The search covers 12 crystals of space group I-42m and looks for a band gap of 5.2 eV within 0.2 eV. Each candidate is calculated in turn with WC in GPAW 26.7.0. All calculations use structures relaxed earlier with PBEsol.

Candidates and their known mean atomic mass:

| candidate | mean atomic mass (u) |
|---|---|
| LaYAl2O6 | 37.78 |
| BaSrTa2N2O4 | 67.89 |
| MnCu2SnS4 | 53.62 |
| Cu2ZnSnS4 | 54.93 |
| AlGa2InAs4 | 72.62 |
| Li3VO4 | 16.97 |
| Hf3TiS8 | 69.98 |
| AlGa2InP4 | 50.64 |
| Li3NbO4 | 22.22 |
| Ga4Sb2AsP | 78.54 |
| Hf3SnS8 | 75.89 |
| CdCu2SnS4 | 60.81 |

Earlier results for crystals of space group I-42m indicate that those with a higher mean atomic mass mostly have a smaller band gap, and the search uses this. Run 1: CdCu2SnS4, giving 0.0 eV. Next, with a lower mean atomic mass: Li3NbO4 (22.22 u), giving 5.3 eV. The search stops here, since this crystal matches 5.2 eV.